The question here is at which biaxial strain in the (110) plane the in-plane stress of InSb (zinc blende) reaches -0.671 GPa, within 0.100 GPa. I answered it with TPSS calculations in VASP 6.6.1. I should say that runs are possible at -1.6, -0.8, +0.8 and +1.6 % and at nothing in between.

The first setting tried was +1.6 %, and it gave 1.177 GPa.

Up to now the value is too high. It is known that more stretching needs more tensile stress. Following that, the search moves on to +0.8 %, where the result is 0.583 GPa.

Going by a straight line through the last two points, the target should be reached near -0.89 %. The nearest available setting, -0.8 %, gave -0.611 GPa.

This result is close enough to -0.671 GPa, so no further runs are needed. The search took three runs in total.